Tuning the longitudinal speed of sound of In8Sb3As2P3 (Pm) by share of In replaced by Al

Calculations with PET-OMAD-S in UPET 0.3.1 are used to find at which share of In replaced by Al the longitudinal speed of sound of In8Sb3As2P3 (Pm) equals 4.67 km/s, within 0.08 km/s. Calculations are available only at 12.5, 62.5, 87.5 and 100 %.

A first run at 87.5 % yields 5.22 km/s. Too high so far. A second run at 62.5 % is needed to see which way to go, and it gives 4.69 km/s. The target is reached within the tolerance, and the search finishes here.